Tuning the mean nearest-neighbour distance of CdHgTeSe (P3m1) by adjusting the biaxial strain in the (0001) plane

This search looks for the biaxial strain in the (0001) plane that brings the mean nearest-neighbour distance of CdHgTeSe (P3m1) to 2.704 Å, with a tolerance of 0.001 Å, using PBE+D3(BJ) calculations run in CP2K 2026.2. We were able to run the calculations at -3, -2, -1 and 0 %, and at no other settings.

Starting at 0 %, we obtain 2.712 Å. With the value too high, the choice of the next setting follows from the fact that stretching a crystal usually moves its atoms apart. Accordingly, -1 % is tried next, and it yields 2.704 Å. The search is therefore complete after two runs.